Among 13 crystals that contain tin, we look for one with a mean nearest-neighbour distance of 2.7943 Å within 0.0200 Å. The mean nearest-neighbour distance is calculated for one candidate at a time with SOGGA11 in VASP 6.6.1. The table gives the known mean atomic mass for every candidate.

```
candidate	structure	mean atomic mass (u)
Hf3SnO8	P2	65.18
Si3Ge4Sn	P-43m	61.69
Hf3SnS8	P2	75.89
CuAuPd4Sn2	Pmmm	115.45
ZnSnAs2	I-42d	83.48
SiGe2Sn	P-4m2	73.01
SiGe4Sn3	P-43m	84.34
Be2GeSnP4	I-4	41.66
Mg2GeSnP4	I-4	45.48
Cu2GeSnP4	I-4	55.29
GeSn	zinc blende	95.67
Si2Sn	I4_1/amd	58.29
V2SnC	P6_3/mmc	58.15
```

For crystals that contain tin, earlier results link the mean atomic mass to the mean nearest-neighbour distance. Those with a higher mean atomic mass mostly have a larger mean nearest-neighbour distance. The search makes use of this trend.

Candidate 1 is Cu2GeSnP4. Its mean nearest-neighbour distance is 2.3176 Å. Too low a result calls for a higher mean atomic mass. The candidate CuAuPd4Sn2, at 115.45 u, gives 2.8077 Å. This crystal is the one that was sought. Its value matches the target of 2.7943 Å within the tolerance.